**Which biaxial strain in the (100) plane gives CsRbSn2Br6 (P4/mmm) the minimum direct gap we want**

Here's the question. At what biaxial strain in the (100) plane does the minimum direct gap of CsRbSn2Br6 (P4/mmm) reach 0.980 eV, within 0.010 eV? We answer it with HSE06@PBE calculations in GPAW 26.7.0. The geometries here were relaxed with r2SCAN first. These calculations used them as they were. Runs are possible at 0, +1, +2 and +3 %. That's the full list.

We start at 0 %. That gives 0.950 eV. The first run used the extreme setting. Its value came out too low. That leaves one direction. We try +2 % and get 1.082 eV. We know it's between 0 % and +2 %. Try +1 %. That gives 1.017 eV. Between 0 % and +1 % there is nothing else to try. The target 0.980 eV lies between them, yet both results miss the tolerance. We report 0 %, with 0.950 eV, as the closest. A straight line between the two suggests +0.4 %.